# Search among crystals that contain copper for a set elastic constant C13

Which of these 11 crystals that contain copper has an elastic constant C13 of 49 GPa, within 3 GPa? We calculate the elastic constant C13 one candidate at a time, using PET-MAD-S 1.6 in UPET 0.3.1. From earlier calculations, the formation energy of every candidate is known. It is listed below.

| candidate | formation energy (eV/atom) |
|---|---|
| Ti2CuAuSi4 (P-4m2) | -0.369 |
| Cu2HgSiSe4 (I-4) | -0.332 |
| NbCu6Mo (P-6m2) | 0.252 |
| CuPdSnSb (P3m1) | -0.234 |
| Cu2RuMo (P4/mmm) | 0.341 |
| KTiCuN2 (P-4m2) | -0.703 |
| Sc2CuAg (P4mm) | -0.168 |
| In2CuSbS2 (I-4m2) | -0.425 |
| AlCu2Ag (P-3m1) | -0.002 |
| LiCu4As2P (P4/mmm) | -0.032 |
| Al6CuPt2 (P-3m1) | -0.703 |

The choice follows a trend seen in earlier results. For crystals that contain copper, those with a higher formation energy mostly have a higher elastic constant C13.

The first run is on AlCu2Ag. It gives 64 GPa.

Too high, so we look for a lower formation energy. Sc2CuAg has -0.168 eV/atom. It gives 61 GPa.

Too high. We choose Cu2HgSiSe4, with a lower formation energy of -0.332 eV/atom. It gives 53 GPa.

A linear estimate puts the target at about -0.414 eV/atom in formation energy. The nearest candidate left is In2CuSbS2, with -0.425 eV/atom. Result: 48 GPa.

This is the crystal in question, and the search is done.